At which pressure does the lattice parameter c of Pr2MgSnO6 (P4/mmm) reach 7.790 Å, within 0.008 Å? PBEsol calculations in VASP answer this. Only 0, 2.5, 5 and 10 GPa are available as settings for the runs.

At 0 GPa, the first result is 7.951 Å. The current result is too high. Because pressure usually shortens the lattice parameters, the step goes to 5 GPa. It gives 7.866 Å. A straight line through the last two results points to roughly 9.5 GPa. We take 10 GPa, the nearest setting available, and get 7.793 Å. The result is close enough to 7.790 Å, and the search ends here.